The question for InAs (zinc blende) is at which share of As replaced by N its maximum zone-centre vibration frequency reaches 390.1 cm⁻¹, within 7.0 cm⁻¹. We are answering it with PBE calculations in VASP 6.6.1. Runs are only possible at 0, 25, 50, 75 and 100 %.

At 0 %, the starting point, the result is 198.5 cm⁻¹. A value that is too low from the very end of the range narrows things down to one side. Our next run therefore used 25 %, and it returned 386.8 cm⁻¹. With that inside the tolerance, we can stop. The search used two runs altogether.